The question is at which biaxial strain in the (100) plane the electronic permittivity of Si3GeO8 (C2/m) comes to 3.748 to within 0.006. It is answered by calculations with PBE in the unnamed plane-wave code. Geometries were taken from a prior relaxation with PBEsol. No setting other than -1, 0, +1 and +2 % can be used in the runs.

At 0 % the first result is 3.663. Below target, direction unknown. Second run at +1 %: 3.701. Estimate (straight line through the last two runs): about +2.2 %. Next run at +2 %, nearest available. Result: 3.745. This meets the target of 3.748 within the tolerance, and the search stops here.

All calculations performed are summarised in the following table, in chronological order.

| strain (%) | electronic relative permittivity |
|---|---|
| 0 | 3.663 |
| 1 | 3.701 |
| 2 | 3.745 |